## Co2Ru (CdI2 type): adjusting share of Co replaced by Rh to reach a set density of states near the Fermi level

At what share of Co replaced by Rh does Co2Ru (CdI2 type) have a density of states near the Fermi level of 1.30 states/eV per atom, within 0.02 states/eV per atom? PBEsol runs in GPAW are used to find out. The available settings are 0, 25, 50, 75 and 100 %, and nothing in between can be run.

At 25 %, the first result is 1.36 states/eV per atom.
That is too high. One run cannot show which way to go, so a second one follows at 50 %. It gives 1.29 states/eV per atom.
Here the search ends, since the result is within the tolerance.